Which of 8 crystals of space group P2_1/c has a formation energy of -0.270 eV/atom, within 0.020 eV/atom? To answer this, the formation energy was calculated one candidate at a time using HSE06+D3(BJ) in the unnamed plane-wave code. The following table gives the mean atomic mass of each candidate, which was known before the search.

```
candidate,mean atomic mass (u)
H3C4S,10.39
H3C4O,8.38
ZnH10C10Br4N2,20.12
TeH3C4,22.33
H3SeC4,16.25
As2TeH4C,36.69
ZnH10C10N2F4,11.10
TeH4CN2,21.46
```

Previous results for crystals of space group P2_1/c reveal a tendency for a higher mean atomic mass to accompany a higher formation energy, and the candidates were chosen with this in mind.

The first calculation was done for ZnH10C10N2F4, and the result is -0.524 eV/atom. This is too low, so the next candidate should have a higher mean atomic mass: ZnH10C10Br4N2, with a mean atomic mass of 20.12 u, which gives -0.284 eV/atom. Since this result lies within the tolerance, this crystal is the one being looked for, and the search was complete after two runs.